Let's find which of 12 crystals that contain arsenic reaches a minimum direct gap of 0.443 eV, within 0.090 eV. The minimum direct gap of each candidate comes from LDA in VASP, one at a time. Before these calculations, the crystal structures had already been relaxed with r2SCAN.

We start with the mean atomic mass, which is known for all of them.

```
candidate    structure  mean atomic mass (u)
Al3GaSb2AsP         Pm                 62.51
YAsO4         I4_1/amd                 37.97
Al2Ga3Sb4As       Imm2                 82.51
MgBe2As2         P-3m1                 38.43
Al2Ga3As5         Imm2                 63.77
AlGa3As3P         Pmm2                 61.49
FeAs2             Pnnm                 68.56
B5As2P3            R3m                 29.68
Ba2TaAsO6        Fm-3m                 62.65
CaAlAsO         P6_3mc                 39.50
GaBAs2              Cm                 57.59
NbAsO4             P-1                 38.64
```

Among crystals that contain arsenic, a higher mean atomic mass has mostly gone with a smaller minimum direct gap in earlier results, so we can use the mean atomic mass as a guide. First we calculate Al2Ga3As5. The result is 0.856 eV. We're over the target, so the next candidate should have a higher mean atomic mass. FeAs2 has 68.56 u, and it comes out at 0.424 eV. So this crystal is the match, and the search ends after two runs.